# Tuning the minimum direct gap of Al2GaAs2P (P3m1) by pressure

At which pressure does Al2GaAs2P (P3m1) have a minimum direct gap of 2.43 eV, within 0.02 eV? We answer this question with HSE06@PBE calculations in GPAW. The calculations use crystal structures that we relax beforehand with PBEsol. The calculations are possible at 0, 1.5, 3, 4.5 and 6 GPa and at no other setting.

We begin with a run at 1.5 GPa, which gives 2.33 eV. This is too low, and one run does not show which way to move, so we make a second run at 0 GPa. It gives 2.21 eV.

From a linear estimate based on the last two runs, we expect the target near 2.8 GPa. We run at 3 GPa, the closest available setting, and obtain 2.44 eV. The search stops here, with three runs in total, because this value matches 2.43 eV closely enough.